For Sr2HgSn (I4/mmm) I looked for the share of Sr replaced by Ca that gives a maximum zone-centre vibration frequency of 173.96 cm⁻¹, accepting a deviation of up to 3.00 cm⁻¹. The calculations were done with PET-MAD-S 1.6 in UPET 0.3.1. Only the following settings can be run: 0, 25, 50, 75 and 100 %.

At 50 % the result is 189.03 cm⁻¹. Too high. A single run gives no direction, so I added a run at 75 % and got 204.17 cm⁻¹.

A linear estimate from the last two points puts the target near 25 %. I ran the closest setting, 25 %, and got 173.73 cm⁻¹. That meets the target within tolerance. I ended the search after three runs.